Which of 12 crystals that contain gallium has a minimum direct gap of 2.4 eV, within 0.1 eV? The minimum direct gap is calculated with LDA in FLEUR MaX-R8.1, one candidate at a time. Lattice parameters and atomic positions were fixed at the values from a PBE+D3(BJ) relaxation.

Known values of mean atomic mass for all candidates:

| candidate | structure | mean atomic mass (u) |
|---|---|---|
| Ga2TeSe | R3m | 86.50 |
| GaN | rock salt | 41.87 |
| Ga4SeS3 | P3m1 | 56.76 |
| GaAuCl4 | C2/m | 68.08 |
| Ga3InS4 | P3m1 | 56.53 |
| ScGaO3 | P3m1 | 32.54 |
| Ga2TeSe | P-3m1 | 86.50 |
| Al2GaN3 | P-3m1 | 27.62 |
| GaInSe2 | R3m | 85.62 |
| YGaSe3 | P3m1 | 79.11 |
| GaBAsN | P-6m2 | 42.37 |
| Ga4TeSeS2 | P3m1 | 68.70 |

The search draws on a trend seen earlier for crystals that contain gallium: a higher mean atomic mass mostly comes with a smaller minimum direct gap.

Candidate 1, GaInSe2, yields 0.1 eV. To bring the value up, ScGaO3 is chosen for its lower mean atomic mass of 32.54 u. It yields 1.6 eV. Below target, so the search moves to Al2GaN3, with a lower mean atomic mass (27.62 u), and obtains 2.4 eV. This value matches the target of 2.4 eV within the tolerance, so the search ends with this crystal.